## Which of the crystals of space group R3m has the wanted formation energy

Here is how I searched 10 crystals of space group R3m for a formation energy of -0.3359 eV/atom, within 0.0800 eV/atom. The runs used MACE-MPA-0+D3(BJ) in MACE, one candidate at a time.

These are the volumes per atom from earlier calculations, one per candidate.

```
candidate	volume per atom (Å³)
BiSbSe3	27.29
Sc2Zn2CdO6	13.02
Bi2Sb2Te5Se	31.83
Y2AlInN4	12.50
SnPbAsP	31.92
SiGeSn2O8	24.00
MgCdSe2	27.48
ZnS	19.50
GePbAsP	28.85
Bi4Te3S3	29.56
```

The choice follows a trend seen for crystals of space group R3m: where the volume per atom is larger, the formation energy is mostly higher too.

First up was Y2AlInN4. The result was -1.1002 eV/atom. That is too low, so I picked a crystal with a larger volume per atom: ZnS, at 19.50 Å³. It gave -0.8697 eV/atom. That falls short. A crystal with a larger volume per atom should help, so I ran SiGeSn2O8, whose volume per atom is 24.00 Å³. It gave -1.7942 eV/atom. SiGeSn2O8 went the wrong way, despite the rule of thumb. Volume per atom clearly isn't the whole story. The search continued. As the result falls short of the target, the next candidate should have a larger volume per atom. SnPbAsP, at 31.92 Å³, is chosen and yields 0.1013 eV/atom. A linear estimate from the last two results points to a volume per atom near 30.09 Å³. The closest remaining candidate is Bi4Te3S3 (29.56 Å³). The result was -0.3790 eV/atom. This one fits, so I stopped here.